Using HISS in the unnamed code, we calculate the gap between filled and empty levels of 11 point defects in crystals that contain cadmium one by one until one comes within 0.090 eV of 0.850 eV. We start from the change in volume per atom of the candidates, which earlier calculations have already provided.

```json
[
  {"candidate": "CdHg2Se2S", "crystal structure": "Cmc2_1", "defect": "Te-doped, cell of 36 atoms", "change in volume (%)": 1.8},
  {"candidate": "Cd5HgSe5S", "crystal structure": "R3", "defect": "Mg-doped, cell of 24 atoms", "change in volume (%)": -0.7},
  {"candidate": "CdSnAs2", "crystal structure": "I-42d", "defect": "In-doped, cell of 32 atoms", "change in volume (%)": 0.0},
  {"candidate": "CdTe", "crystal structure": "wurtzite", "defect": "Hg-doped, cell of 36 atoms", "change in volume (%)": 0.0},
  {"candidate": "CdAg2GeTe4", "crystal structure": "I-42m", "defect": "Sn-doped, cell of 32 atoms", "change in volume (%)": 1.3},
  {"candidate": "CdSe", "crystal structure": "wurtzite", "defect": "Zn-doped, cell of 36 atoms", "change in volume (%)": -1.2},
  {"candidate": "In4CdP4S", "crystal structure": "R3m", "defect": "Ge-doped, cell of 40 atoms", "change in volume (%)": -0.5},
  {"candidate": "In2CdO4", "crystal structure": "spinel", "defect": "12.5% Ga", "change in volume (%)": -2.4},
  {"candidate": "CdAg2SnSe2S2", "crystal structure": "Fmm2", "defect": "O-doped, cell of 32 atoms", "change in volume (%)": -2.5},
  {"candidate": "CdSiP2", "crystal structure": "I-42d", "defect": "25% Zn", "change in volume (%)": -2.5},
  {"candidate": "Zn3Cd2Se4S", "crystal structure": "R3m", "defect": "Mg-doped, cell of 40 atoms", "change in volume (%)": -0.5}
]
```

For point defects in crystals that contain cadmium, earlier results suggest that the change in volume per atom and the gap between filled and empty levels tend to move in opposite directions: a larger change in volume per atom mostly means a smaller gap between filled and empty levels. That guides which candidate to try.

The first candidate, Hg-doped CdTe, gives 1.824 eV. That is too high, so we pick a crystal with a larger change in volume per atom next: Sn-doped CdAg2GeTe4, whose change in volume per atom is 1.3 %. It gives 0.922 eV. So this crystal matches within the tolerance, and the search stops here.